The lattice parameter c of YNi2B2C (I4/mmm) depends on the pressure. We look for the setting that gives 10.239 Å, within 0.010 Å. Each run uses PBE in SIESTA. The runs exist for 0, 5, 10 and 15 GPa, and for no other settings.

The search starts at 0 GPa, with a result of 10.499 Å.

Here pressure usually shortens the lattice parameters. Our result is too high, so 10 GPa is the sensible next step. It yields 10.312 Å.

The last two runs give a linear estimate of about 13.9 GPa. We choose 15 GPa, the closest setting, and find 10.236 Å.

That is close enough to 10.239 Å, and we stop here after three runs.